The aim here is to find the share of N replaced by B at which the lattice parameter a of WN (WC type) reaches 2.8540 Å within 0.0010 Å, using PBEsol calculations in the unnamed plane-wave code. Runs are available at 0, 3.7, 5.56 and 12.5 % and at no other settings, which means the setting in question can only be one of these.

At 12.5 %, the first value obtained is 2.8665 Å. With the first run placed at an extreme setting and its result too high, the remaining choices all lay on one side of it. The search therefore continued with 5.56 %, and the result there was 2.8536 Å. The result is within the tolerance of the target, which concludes the search.